### Films that contain oxygen: finding a match for a target electron affinity

We're looking among 11 films that contain oxygen for one with an electron affinity of 2.47 eV, to within 0.20 eV. We work through them one by one, using BLYP in SIESTA. The structures themselves were relaxed beforehand with PBE.

Here is the band gap of each candidate, from earlier calculations:

| candidate | crystal structure | film | band gap (eV) |
|---|---|---|---|
| Al2O3(001) | C2/m | 5.5 Å | 3.05 |
| YAlO3(11-20) | R-3c | 8.0 Å | 4.02 |
| Li2ZrO3(010) | C2/c | 9.1 Å | 3.02 |
| MgV2O6(010) | C2/m | 3.5 Å | 2.37 |
| MgAlGaO4(11-20) | R3m | 7.9 Å | 2.39 |
| ScAlGa2O6(100) | – | 12 Å, Sc at the surface | 3.36 |
| AlGa2InO6(100) | – | 12 Å, In at the surface | 2.32 |
| Li2NbBiO6(11-20) | R-3 | 5.3 Å | 1.03 |
| AlGaO3(100) | – | 12 Å, Al at the surface | 3.00 |
| TiGeO4(010) | Cmmm | 13.0 Å | 1.31 |
| TiSiO4(100) | Cmmm | 9.4 Å | 0.62 |

Looking at earlier results for films that contain oxygen, we see that a larger band gap usually comes with a smaller electron affinity. That tells us where to look.

We start with MgV2O6(010), and its electron affinity comes out at 4.68 eV.

Too high. Next is ScAlGa2O6(100), whose band gap is larger at 3.36 eV, and it gives 2.91 eV.

The linear estimate from the last two results says band gap should be about 3.61 eV. We take YAlO3(11-20), with 4.02 eV, the closest left, and get 2.06 eV.

Think of it as a window on band gap, from 3.36 eV up to 4.02 eV. The results so far, together with the rule behind the search, say the crystal for 2.47 eV belongs in there. No candidate we still have untried is inside the window. YAlO3(11-20) is the closest, with 2.06 eV.